# Biaxial strain in the (111) plane required for a target minimum optical phonon frequency in Cu3Pt (Cu3Au type)

For Cu3Pt (Cu3Au type), the biaxial strain in the (111) plane that gives a minimum optical phonon frequency of 117 cm⁻¹ within 1 cm⁻¹ is determined with SevenNet-l3i5, using SevenNet. No settings other than -0.75, 0, +0.75 and +1.5 % can be used for runs.

The initial calculation is performed at 0 % and yields 124 cm⁻¹.

The value lies above the target. To establish the direction, a further run is made at −0.75 %, which gives 125 cm⁻¹.

The direction of the last step was incorrect. A run on the opposite side, at +1.5 %, gives 117 cm⁻¹.

This is within the tolerance, and the search ends after three runs.